## Finding the thickness of a film with (110) faces that gives NaCl (rock salt) a chosen minimum direct gap

For NaCl (rock salt), the task is to find the thickness of a film with (110) faces at which the minimum direct gap equals 4.24 eV to within 0.02 eV. The runs below are PBE calculations done in GPAW 26.7.0. Keep in mind that the settings are fixed in advance. Only 6, 10.1, 14.1 and 18.1 Å can be used.

We start at 14.1 Å. This gives 4.31 eV. We are above the target, but one run cannot tell us the direction. A second run at 10.1 Å gives 4.25 eV. This is within the tolerance, so the search ends after two runs.